Out of 8 crystals of space group C2, the aim was to find one with a band gap of 0.20 eV, allowing 0.03 eV. Candidates were calculated one after another with LDA in GPAW. Before these calculations, the crystal structures had been relaxed with HSE06. For every candidate, the mean atomic mass had been known beforehand. The table below gave it.

| candidate | mean atomic mass (u) |
|---|---|
| ZnCuAgSnSe4 | 83.9 |
| In2Ag2TeSe3 | 101.2 |
| Ga2Cu2Te3S | 85.2 |
| MgCu2GeSe2S2 | 55.8 |
| AlGa3In6P10 | 61.7 |
| ZnSiSbAs | 72.5 |
| CaCu2GeSe2S2 | 57.7 |
| Na2BiSbO4 | 55.1 |

The choice was guided by earlier results for crystals of space group C2: among them, a higher mean atomic mass mostly came with a smaller band gap.

For the first candidate, CaCu2GeSe2S2, the calculation gave 0.82 eV.

Being too high, the result led to the choice of ZnCuAgSnSe4, a crystal with a higher mean atomic mass of 83.9 u, which yielded 0.00 eV.

Treating the last two results as lying on a straight line suggested a mean atomic mass of about 77.5 u, so ZnSiSbAs, with 72.5 u, was calculated next, yielding 0.22 eV.

This crystal fell within the tolerance, so the search was complete after three runs.